Question: at which pressure does the lattice parameter c of TiO2 (I4_1/amd) reach 9.35 Å, within 0.03 Å? The answer is obtained from PBE calculations in SIESTA. Calculations are available only at 0, 3, 6, 9 and 12 GPa.

Run 1: 0 GPa, result 9.73 Å.

It is known that pressure usually shortens the lattice parameters. As the value so far is too high, the search continued with 3 GPa. The result was 9.60 Å.

The straight line through the previous two results meets the target at roughly 8.8 GPa, so the next run is at 9 GPa, the closest setting available. It gives 9.36 Å.

This satisfies the tolerance for the target value 9.35 Å, and the search ends after three runs.